The question here is at which pressure the band gap of Al2Ga2GeO8 (C2/m) reaches 3.067 eV, within 0.010 eV. I answered it with PBEsol calculations in Quantum ESPRESSO. Only a fixed set of settings could be run, namely 0, 1.5, 3 and 6 GPa.

The first run, at 0 GPa, gave 2.989 eV.

Since the first result, taken at the outermost setting, was too low, only one direction was left to explore. The next run used 1.5 GPa and returned 3.063 eV. Since this value lies within the tolerance, no further runs were needed, and the search took two runs in total.